At which biaxial strain in the (100) plane the strain normal to the plane of Ba2YCu5S6 (C2/m) comes to −0.55 %, within 0.10 %, is settled here by calculations with MACE-MPA-0 in MACE. Within this work, runs are possible at -1.5, -0.75, +0.75 and +1.5 % and at no other settings.

A first run is made at −0.75 % and gives 0.63 %. It is known that a crystal that is stretched in a plane usually gets thinner across it. With the present value too high, the next run therefore uses +0.75 %, which yields −0.62 %. Since this result is close enough to the target of −0.55 %, the search ends.